Dependence of the c-axis product of resistivity and mean free path of CuPt (R-3m) on strain along [0001] under uniaxial stress

The question was at which strain along [0001] under uniaxial stress the c-axis product of resistivity and mean free path of CuPt (R-3m) comes to 12.229 ×10⁻¹⁶ Ω m², within 0.200 ×10⁻¹⁶ Ω m². We answered it with PBEsol calculations in Quantum ESPRESSO 7.5. No setting other than 0, +1.5, +3 and +4.5 % is accessible to the calculations.

A first calculation at 0 % yielded 14.329 ×10⁻¹⁶ Ω m². The search began at an extreme setting. That run gave a value above the target. All remaining candidates therefore lie on one side. The next run, at +1.5 %, gives 13.012 ×10⁻¹⁶ Ω m². A linear estimate from the last two runs places the target near +2.4 %. We used the nearest available setting, +3 %, and obtained 12.097 ×10⁻¹⁶ Ω m². This lies within the tolerance of the target value. No further runs are needed.